Our goal was an ionisation energy of 5.254 eV, within 0.030 eV, for Al2PN (P3m1). The question was which thickness of a film with (11-20) faces gave this, and we found out by calculation with PBEsol+D3 in GPAW. We did not relax the structures in this step. They had already been relaxed with PBE. We restricted ourselves to 3.5, 5.2, 7 and 8.7 Å, because no calculations could be carried out at any other setting.

We started at 3.5 Å and got 5.613 eV. We had started at one end of the range, and the result there was already too high. Because no setting lay further out on that side, the search could only continue in the other direction. The next run used 7 Å and returned 5.247 eV. The value lay within the tolerance, and the search was complete after two runs.